We searched 12 sheets that contain sulfur for one with an interlayer binding energy of 0.06 J/m², to within 0.01 J/m². Candidates were calculated one after the other with LDA in GPAW 26.7.0. Earlier calculations give the layer spacing of every candidate. These values are collected in the table below.

```
candidate                          form  layer spacing (Å)
HfSeS               parallel, S over Hf               6.03
Ga2SeS              parallel, S over Ga               7.72
WSeS                parallel, S over Se               6.96
TaS2             turned 180°, S over Ta               5.98
WS2               turned 180°, S over W               6.07
NbS2                 parallel, S over S               6.30
In2SeS              parallel, S over Se               8.86
HfTeS               parallel, Te over S               6.85
SnS2                parallel, S over Sn               5.83
ZrS2                parallel, S over Zr               5.84
WTeS       turned 180°, S over a hollow               6.64
GeSeS             turned 180°, S over S               5.77
```

For sheets that contain sulfur, earlier results indicate that the interlayer binding energy is mostly lower where the layer spacing is larger. The choice of candidates follows this trend.

Starting with WSeS, we obtain an interlayer binding energy of 0.08 J/m². The value lies above the target. A crystal with a larger layer spacing is therefore next: Ga2SeS, whose layer spacing is 7.72 Å. It gives 0.14 J/m². The result for Ga2SeS moved away from the target, against the rule of thumb, so the layer spacing is not all that matters here. The search continues nonetheless. Since the result is too high, we moved to a larger layer spacing and calculated In2SeS (8.86 Å), obtaining 0.07 J/m². This crystal therefore meets the requirement, and no further candidates need to be calculated.